For 15 crystals that contain aluminium, the mean nearest-neighbour distance is calculated with r2SCAN in VASP 6.6.1, candidate by candidate, until one reaches 2.074 Å within 0.030 Å. The mean atomic mass of each candidate is already known and is listed below.

```
candidate            mean atomic mass (u)
AlGaCdS4 (I-4)                         48
Al2GaIn5N8 (Cm)                        51
Sc2AlIn2N5 (R3m)                       42
AlNi (Pmmn)                            43
Mg10Al3Tl (Cm)                         38
Y2AlN3 (C2/m)                          41
Al7BN8 (P3m1)                          19
Al4AsN3 (P-43m)                        28
Al2FeCo4W (R-3m)                       66
Al2O3 (Pbcn)                           20
AlB2P3 (I-4m2)                         24
Al2WMo (C2/m)                          83
Ti3Al2W3C4 (P3m1)                      66
YSc3AlN5 (Cm)                          32
Al2W (antifluorite)                    79
```

Earlier results for crystals that contain aluminium show that those with a higher mean atomic mass mostly have a larger mean nearest-neighbour distance. The search uses this to choose the next candidate.

The search starts with Mg10Al3Tl, which gives 2.879 Å. The result lies above the target. Next is Al7BN8, whose mean atomic mass of 19 u is lower, and the calculation gives 1.790 Å. The last two results define a straight line that meets the target at a mean atomic mass of about 24 u. The nearest remaining candidate, AlB2P3 at 24 u, yields 2.063 Å. The result is close enough to the target, and the search stops at this crystal.